I looked for the biaxial strain in its plane that brings the minimum direct gap of Bi3Sb3Te6SeS2 (single layer) to 0.905 eV, within 0.006 eV, using PBEsol in GPAW and trying one setting after another. Runs are possible only at -1.6, -0.8, 0, +0.8 and +1.6 %, so that is the set of settings to choose from.

The first setting was -1.6 %, with a result of 1.006 eV. With the first run at the very end of the range and its value too high, there was just one direction left to go. -0.8 % came next and gave 0.995 eV.

Since the last step helped but did not go far enough, I pushed on to +0.8 %, where the result was 0.903 eV. Since this lies within the tolerance, the search was complete after three runs.